**Selecting from crystals that contain aluminium by effective electron mass**

The target is an effective electron mass of 0.11 mₑ, with a tolerance of 0.01 mₑ. We compute candidates from 10 crystals that contain aluminium one after the other, using PBE+D3 in GPAW 26.7.0. The structures come from a prior relaxation with PBE.

For each candidate, the band gap is known from earlier calculations. The table lists these values.

| candidate | band gap (eV) |
|---|---|
| Al5AgSe8 (F-43m) | 0.35 |
| AlGa2InO6 (R3) | 2.38 |
| Al3Ga2InSb6 (C2) | 0.38 |
| AlGa3In2AsP5 (P1) | 1.14 |
| AlGa3In2As5P (P1) | 0.33 |
| AlGa3In2As3P3 (P1) | 0.74 |
| Al4GaInAs4P2 (Pmm2) | 1.35 |
| Al2AsP (Pm) | 1.33 |
| AlGa3In2P6 (C2) | 1.36 |
| Ga3AlN4 (Pm) | 2.31 |

Among crystals that contain aluminium, a larger band gap mostly goes with a larger effective electron mass, according to earlier results. We use this to pick the next candidate.

We begin with AlGa3In2As5P and find 0.03 mₑ. To raise the result, we pick AlGa3In2AsP5, whose band gap is larger at 1.14 eV. The calculation gives 0.09 mₑ. A linear estimate from the last two results places the target near a band gap of 1.41 eV. We take AlGa3In2P6, the closest remaining candidate at 1.36 eV, and obtain 0.10 mₑ. With its value inside the tolerance around the target of 0.11 mₑ, this crystal completes the search after three runs.